Here is how I searched 14 films that contain carbon for an ionisation energy of 9.79 eV, to within 0.10 eV. Each candidate was calculated separately with r2SCAN in the unnamed code.

For each candidate, the mean nearest-neighbour distance is known from calculations done before:

| candidate | crystal structure | film | mean nearest-neighbour distance (Å) |
|---|---|---|---|
| TaC(110) | zinc blende | 6.8 Å | 2.02 |
| CO2(100) | P4_12_12 | 10.2 Å | 1.31 |
| Si3Ge3Sn2C2(11-20) | R3m | 3.7 Å | 2.09 |
| Ag2CO3(001) | P2_1/m | 14.8 Å | 1.58 |
| KCaCO3F(11-20) | P-6m2 | 5.2 Å | 1.77 |
| VTl2CS(11-20) | P-6m2 | 3.5 Å | 2.29 |
| GeSn3C2(11-20) | P3m1 | 7.6 Å | 2.23 |
| ZrHfC2(10-10) | R-3m | 3.8 Å | 2.16 |
| LaBC(100) | I4mm | 9.9 Å | 1.80 |
| MgCN2(11-20) | P6_3/mmc | 6.5 Å | 1.44 |
| CsCSN(100) | Pnma | 12.3 Å | 1.79 |
| Al2CS(11-20) | R3m | 13.8 Å | 2.01 |
| Si6GeC(11-20) | R3m | 3.7 Å | 2.10 |
| KSrCO3F(11-20) | P-6m2 | 5.2 Å | 1.83 |

Among films that contain carbon, a larger mean nearest-neighbour distance has mostly gone with a lower ionisation energy in earlier results. I let that steer which candidate to try.

The first candidate was CsCSN(100). Its ionisation energy is 5.78 eV. Too low. Next I took CO2(100), whose mean nearest-neighbour distance is smaller (1.31 Å), and got 9.74 eV. So this one fits, and I did not need to look further.